## Finding a target lattice thermal conductivity at 300 K among crystals of three elements

This part of the data set asks which of 11 crystals of three elements has a lattice thermal conductivity at 300 K of 49.5 W/(m K), within 2.0 W/(m K). The lattice thermal conductivity at 300 K is calculated for one candidate at a time with PET-OMat-S+D3(BJ) in UPET.

For each candidate, the transverse speed of sound is already known from previous calculations. These values are listed below.

```
candidate	transverse speed of sound (km/s)
SiGeO4 (Cmmm)	5.3
Al2AsP (P3m1)	3.7
Ga4In3Sb7 (R3m)	1.9
RbMgSb (P4/nmm)	1.9
Zn3CdO4 (Pmm2)	2.4
TiCoAs (half-Heusler)	3.6
Zn2TeSe (I-42d)	2.1
Al5InAs6 (C222)	3.0
Al5AsP4 (Imm2)	4.1
Zn2BeS3 (P3m1)	3.2
LiZnAs (half-Heusler)	3.2
```

Earlier results for crystals of three elements show that those with a higher transverse speed of sound mostly have a higher lattice thermal conductivity at 300 K. This guides the choice of candidates.

Zn2TeSe is calculated first, with a result of 10.0 W/(m K). That is below the target. The next candidate therefore has a higher transverse speed of sound: Al5AsP4, at 4.1 km/s, which gives 40.9 W/(m K). To bring the result up, the search picks a crystal with a higher transverse speed of sound: SiGeO4 (5.3 km/s). It gives 48.9 W/(m K). The search stops here, since this crystal is the one that was looked for.